### Which biaxial strain in the (001) plane brings NdFeSi (P4/nmm) to the wanted mean nearest-neighbour distance?

This report tracks a search: we vary the biaxial strain in the (001) plane for NdFeSi (P4/nmm) until its mean nearest-neighbour distance reaches 2.529 Å within 0.001 Å, calculating with MACE-MPA-0 in MACE. We restrict the search to -4.5, -3, -1.5 and 0 %, since the setup allows runs at these settings only.

At 0 %, the first calculation yields 2.549 Å.
The last run leaves the value too high. It is known that stretching a crystal usually moves its atoms apart. Accordingly, the next run takes -1.5 %, giving 2.546 Å.
Still short of the target, we push further to -3 %, which gives 2.540 Å.
A linear estimate from the last two runs puts the target near -5.8 %. We run the nearest available setting, -4.5 %, and get 2.528 Å.
We meet the target of 2.529 Å at -4.5 %, with 2.528 Å. This takes four runs altogether.